The target is a volume per atom of 21.164 Å³ for ScBSe3 (I-4m2), within 0.070 Å³. The setting to vary is the biaxial strain in the (001) plane. Each run uses PET-MAD-S 1.6 in UPET. The search is limited to the settings -1.5, 0, +1.5 and +3 %.

The first run is at 0 %. It gives 20.650 Å³. The value so far is too low. We know that stretching a crystal usually gives it more volume. The next setting is therefore +3 %. It gives 21.649 Å³. Draw a straight line through the last two points. It meets the target near +1.5 %. At +1.5 %, the closest setting, we get 21.146 Å³. That lies within the tolerance. The search took three runs.

Each run described above appears once in the next table. The rows follow the order of the calculations.

<table>
<tr><th>strain (%)</th><th>volume per atom (Å³)</th></tr>
<tr><td>0</td><td>20.650</td></tr>
<tr><td>3</td><td>21.649</td></tr>
<tr><td>1.5</td><td>21.146</td></tr>
</table>